The question was at which pressure the lattice parameter a of Sb (Pm-3m) reached 3.0263 Å, within 0.0010 Å. It was answered with PBEsol calculations in GPAW. Runs were available for 0, 0.5, 1, 1.5 and 2 GPa, and only for these.

The first run, at 0 GPa, gave 3.0541 Å. It is known that pressure usually shortens the lattice parameters. With the value too high, 0.5 GPa was chosen next and gave 3.0458 Å. The straight line through the last two points crossed the target at about 1.67 GPa. At 1.5 GPa, the nearest setting, the result was 3.0302 Å. The direction was right but the target was not yet reached, so a run at 2 GPa followed, giving 3.0228 Å. Between the neighbouring settings 1.5 GPa and 2 GPa, the results bracketed the target of 3.0263 Å, yet neither lay within the tolerance. The nearer of the two was 2 GPa, at 3.0228 Å. Interpolating in a straight line gave about 1.76 GPa for the target.